**Setting the maximum zone-centre phonon frequency without LO shift of ZnSiN2 (P3m1) by variation of pressure**

Calculations with PBE, performed in GPAW 26.7.0, were used to establish at which pressure the maximum zone-centre phonon frequency without LO shift of ZnSiN2 (P3m1) came to 992.97 cm⁻¹ within a tolerance of 1.00 cm⁻¹. Only the settings 0, 1.5, 3, 4.5 and 6 GPa were accessible to the calculations.

The search began at 6 GPa, where the result was 1014.98 cm⁻¹. Because the opening run sat at an extreme of the range and its result exceeded the target, the search continued from the one side left open. Setting 4.5 GPa was tried next and yielded 1008.05 cm⁻¹. Drawing a straight line through the two most recent results gave an estimate of about 1.2 GPa. At 1.5 GPa, the nearest setting available, the value was 993.61 cm⁻¹. As this was within the tolerance, the search stopped at that point.